## Finding the biaxial strain in the (10-10) plane that gives La3In (P6_3/mmc) its target density of states near the Fermi level

This memo tracks a search: for La3In (P6_3/mmc), what biaxial strain in the (10-10) plane brings the density of states near the Fermi level to 1.234 states/eV per atom within 0.005 states/eV per atom? Each run uses PBEsol in VASP 6.6.1. The choice is restricted to the settings we can actually run, which are -3.6, -2.4, -1.2 and 0 %.

First up is 0 %, giving 1.314 states/eV per atom.

Too high at the very first setting, which was already at the edge of the range. So the search can only continue on one side, and -2.4 % is the next stop. It returns 1.232 states/eV per atom.

That result is within the tolerance, which wraps up the search after two runs.